We seek the pressure for which the calculated volume per atom of Cd2SeS (P3m1) equals 27.26 Å³ within 0.05 Å³. All runs use SevenNet-l3i5 in SevenNet. The admissible settings are 0, 0.5, 1, 1.5 and 2 GPa, and no values between them are computed.

The search starts at 0 GPa. The result there is 28.06 Å³. The value so far is too high. Since pressure lowers the volume per atom, the next setting is 0.5 GPa, which gives 27.79 Å³. A straight line through the last two points puts the target near 1.48 GPa. We run at 1.5 GPa, the nearest available setting, and obtain 27.28 Å³. The target is reached within the tolerance after three runs, and the search ends here.